For TaVN2 (P4/mmm), we looked for the pressure at which the density was 11.166 g/cm³, give or take 0.020 g/cm³. We ran PBEsol in GPAW 26.7.0 at one setting after another. We restricted ourselves to 0, 2.5, 5 and 10 GPa, because no calculations could be carried out at any other setting.

We started at 10 GPa and got 11.485 g/cm³. At this point the value was too high. We knew that pressure raises the density, so we chose 2.5 GPa as the next setting, on the side that this pointed to. It gave 11.256 g/cm³. We drew a straight line through the last two results. It crossed the target at about -0.4 GPa, so we ran the nearest available setting, 0 GPa, and got 11.176 g/cm³. That result fell within the tolerance of the target, and we ended the search after three runs.

To review the procedure, the table below shows every run in the order in which it was performed.

```
pressure (GPa)  density (g/cm³)
10                       11.485
2.5                      11.256
0                        11.176
```